# The Fermi velocity of NiSi (Pmmn) as a function of biaxial strain in the (001) plane

For NiSi (Pmmn), which biaxial strain in the (001) plane brings the Fermi velocity to 5.702 ×10⁵ m/s, give or take 0.007 ×10⁵ m/s? We find out by running PBEsol in FLEUR. The geometries come from an earlier relaxation with PBE. Only the settings -0.75, 0, +0.75 and +1.5 % can actually be computed here.

We start at 0 % and get 5.748 ×10⁵ m/s. Too high so far. A second run at +1.5 %, to learn the direction, gives 5.647 ×10⁵ m/s. A straight line through the last two runs reaches the target at about +0.68 %. The nearest available setting is +0.75 %, and it gives 5.700 ×10⁵ m/s. That meets the target, so we stop after three runs.